Target: a band gap of 2.227 eV for Ba2GeTe2Se2 (P2_1/m), within 0.050 eV. The share of Te replaced by S is varied in r2SCAN runs with VASP. Settings are limited to 0, 25, 50, 75 and 100 %.

First run at 75 %: 1.878 eV. Too low. One run gives no direction, so the second is at 50 %, giving 1.560 eV.

The last step moved away from the target, so the search turns to 100 %, on the other side. It gives 2.225 eV. The result is within tolerance, which ends the search after three runs.